For HfMoN2 (Pnnm), we look for the strain along [010] under uniaxial stress at which the volume per atom comes to 10.65 Å³, allowing a deviation of 0.01 Å³. Each run uses PBEsol in VASP. Calculations are available only at the following settings: -1, -0.5, 0, +0.5 and +1 %.

Starting at 0 %, the calculation yields 10.70 Å³.

The value so far is too high. Because stretching a crystal usually gives it more volume, the next setting should lie on the side this indicates, so we try -1 %. It gives 10.65 Å³. Since this result is within the tolerance of the target, no further run is needed.